The effective hole mass of TaNbAg2O6 (R3) should come to 1.429 mₑ, within 0.030 mₑ. I search over the biaxial strain in the (0001) plane, with PBEsol in VASP 6.6.1. My choice is limited to -2, -1, 0, +1 and +2 %.

I begin with 0 % and get 1.627 mₑ. Too high, direction unknown. I try -1 % and get 1.555 mₑ. Drawing a straight line through the last two results, I expect the target at about -2.7 %. At -2 %, the nearest setting, the result is 1.417 mₑ. This is close enough to 1.429 mₑ. The search ends after three runs.

I collect all runs in the table below, earliest first.

| strain (%) | hole mass (mₑ) |
|---|---|
| 0 | 1.627 |
| -1 | 1.555 |
| -2 | 1.417 |